Here the question is which of 12 crystals of space group R-3 gives a density of 7.396 g/cm³. A deviation of 0.200 g/cm³ is allowed. The density is calculated candidate by candidate, using MACE-MPA-0 in MACE 0.3.16.

For each candidate, the mean atomic mass is known in advance. It is shown below.

<table>
<tr><th>candidate</th><th>mean atomic mass (u)</th></tr>
<tr><td>Fe2S3O12</td><td>24</td></tr>
<tr><td>Bi2TeO6</td><td>71</td></tr>
<tr><td>ScFeBi2O6</td><td>61</td></tr>
<tr><td>Li2TaAsO6</td><td>37</td></tr>
<tr><td>PdPt3Te8</td><td>143</td></tr>
<tr><td>LiMnPO4</td><td>22</td></tr>
<tr><td>CaLa2CrO6</td><td>47</td></tr>
<tr><td>CdSnS3</td><td>65</td></tr>
<tr><td>IrRu3Se8</td><td>94</td></tr>
<tr><td>Zr2Te3</td><td>113</td></tr>
<tr><td>NaTaO3</td><td>50</td></tr>
<tr><td>LaTaPb2O6</td><td>83</td></tr>
</table>

The choice is guided by earlier results. In crystals of space group R-3, the mean atomic mass and the density mostly rise together. A higher mean atomic mass points to a higher density.

First comes LaTaPb2O6. Its result is 8.627 g/cm³. That is too high. So the next crystal should have a lower mean atomic mass. The choice is ScFeBi2O6, with a mean atomic mass of 61 u. It gives 7.473 g/cm³. That is close enough to 7.396 g/cm³. So this crystal is the answer. It took two runs.